### Adjusting strain along [111] under uniaxial stress to reach a chosen volume per atom in Cs2PbCl6 (Fm-3m)

Goal: a volume per atom of 36.422 Å³ (tolerance 0.020 Å³) for Cs2PbCl6 (Fm-3m), by adjusting the strain along [111] under uniaxial stress. Method: MACE-MPA-0 in MACE. I can only run calculations at the following settings: 0, +0.75, +1.5 and +2.25 %.

At +2.25 %, the first result was 36.798 Å³. The value so far is too high. Since stretching a crystal usually gives it more volume, I moved to +0.75 %, which gave 36.550 Å³. A straight line through the last two runs reaches the target at about -0.02 %. The nearest available setting is 0 %, which gave 36.428 Å³. The result lies within the tolerance of the target, so no further runs are needed.